Among 12 crystals that contain cadmium, one with a longitudinal speed of sound of 3.745 km/s, within 0.060 km/s, is sought. Candidates are calculated one at a time with PET-MAD-S 1.6 in UPET. Earlier calculations provide the mean nearest-neighbour distance of every candidate, listed below.

```
candidate          mean nearest-neighbour distance (Å)
Cd5PbTe6 (C2/m)                                  3.054
TlCdI3 (Cmcm)                                    3.097
CdS (wurtzite)                                   2.541
K2ZnCdSb2 (P-6m2)                                3.048
Mg2CdTe2Se (P3m1)                                2.699
Ba4CdSnAs4 (Cm)                                  2.943
Sc4ZnCdSe8 (C2)                                  2.535
CdHgTeS (P3m1)                                   2.635
ZnCdW2O8 (P2)                                    1.883
CdHg2Te2Se (P3m1)                                2.758
Zn5Cd2Se7 (R3m)                                  2.478
Mg3Zn4Cd2Se9 (Cm)                                2.501
```

For crystals that contain cadmium, earlier results link a larger mean nearest-neighbour distance mostly to a lower longitudinal speed of sound. The search uses this to choose candidates.

Starting with ZnCdW2O8 gives 4.797 km/s. To bring the value down, Zn5Cd2Se7 with a larger mean nearest-neighbour distance (2.478 Å) is calculated next: 4.035 km/s. By a straight line through the last two results, the target lies at a mean nearest-neighbour distance of about 2.704 Å. Mg2CdTe2Se (2.699 Å) is nearest and yields 3.717 km/s. The value falls inside the tolerance, so the search stops with this crystal.